Here, 14 crystals that contain tellurium are candidates. One of them should have a minimum direct gap of 1.3 eV, within 0.1 eV. The candidates are calculated one by one with LDA, using FLEUR MaX-R8.1. Before these calculations, the structures had been relaxed with PBE. For each candidate, the mean atomic mass is known in advance. The values are as follows.

```
candidate,structure,mean atomic mass (u)
Ca2TeO,R-3m,56
TlBiTeSe,C2/m,155
InTlTe2,I4/mcm,144
MgZnTe2,P-4m2,86
KScTeS,R3m,61
B2Te5,I4/m,94
KYTeS,R3m,72
ZnCdTe2,P-4m2,108
ZnCdTe2,R3m,108
ZnTe,wurtzite,96
ZnCd2Te3,I-4m2,112
BeTe,wurtzite,68
BeCd3Te2Se2,P3m1,95
ZnHg2Te3,C2,142
```

Among crystals that contain tellurium, a higher mean atomic mass has mostly been found together with a smaller minimum direct gap. The choice of candidates is guided by this.

First, ZnCd2Te3 is calculated. The result is 0.4 eV.

The result is too low. A lower mean atomic mass is therefore sought. KYTeS is chosen (72 u), and it gives 2.0 eV.

This is too high. So a crystal with a higher mean atomic mass is taken next: ZnCdTe2 (P-4m2), with 108 u. It gives 0.5 eV.

A straight line through the last two results puts the target at a mean atomic mass of about 89 u. Of the crystals left, MgZnTe2 comes nearest, with 86 u. It gives 1.3 eV.

With this crystal, the search is complete after four runs.